**Reaching a target volume per atom in BaSiN2 (Cmce) by varying the share of Ba replaced by Sr**

Which share of Ba replaced by Sr gives BaSiN2 (Cmce) a volume per atom of 14.379 Å³, within 0.080 Å³? We find out by calculation with PBEsol in VASP 6.6.1. Runs are available only at 0, 25, 50, 75 and 100 %.

The first run, at 100 %, gives 13.609 Å³.

The search starts at the edge of the range of settings. That first value is already too low. So every remaining candidate lies on one side. Next comes 50 %. The result is 14.432 Å³. This falls within the tolerance. No further runs are needed.